**Finding the biaxial strain in the (11-20) plane that gives LaNi5 (P6/mmm) a chosen volume per atom**

Problem: find the biaxial strain in the (11-20) plane for which the calculated volume per atom of LaNi5 (P6/mmm) lies within 0.04 Å³ of 14.32 Å³. Method: PET-OMat-S, in UPET. Only the following settings are available for runs: -1.5, 0, +1.5 and +3 %.

We begin at 0 % and obtain 14.20 Å³.

At this stage the value is too low. Physics helps with the next step: stretching a crystal usually gives it more volume. We therefore choose +1.5 %, which gives 14.42 Å³.

The available settings 0 % and +1.5 % are neighbours, and the target of 14.32 Å³ lies between their results, yet neither result is within the tolerance. The closest of the two is +1.5 %, with 14.42 Å³. A straight line between the two results reaches the target at about +0.8 %.